# BaSrCuO3 (Imm2): the biaxial strain in the (001) plane at which a target volume per atom is reached

For BaSrCuO3 (Imm2), the biaxial strain in the (001) plane is to be found at which the volume per atom comes to 15.457 Å³, with a tolerance of 0.020 Å³. The runs are done with PBEsol in SIESTA. Runs can be performed at the following settings only: -2.25, -1.5, -0.75 and 0 %.

The search is started at 0 %, where 15.619 Å³ results.

It is known that stretching a crystal usually gives it more volume. With the current value too high, the search was therefore moved to −0.75 %, which gave 15.463 Å³. This result is accepted, as it falls within the tolerance of the target. The search required two runs.